The task in this exercise is to find the strain along [100] under uniaxial stress that brings the mean nearest-neighbour distance of SiGe2Sn (P-4m2) to 2.4925 Å, to within 0.0007 Å, using GFN1-xTB as implemented in tblite 0.8.0. Calculations are available only at the following settings: -3, -2, -1 and 0 %.

We begin at 0 % and obtain 2.4971 Å. So far the result is too high. We know that stretching a crystal usually moves its atoms apart. Following that, the next run uses −2 % and yields 2.4882 Å. Next, a straight line through the two latest points suggests about −1.0 %. The nearest available choice, −1 %, yields 2.4925 Å. This is within the tolerance, so the search ends.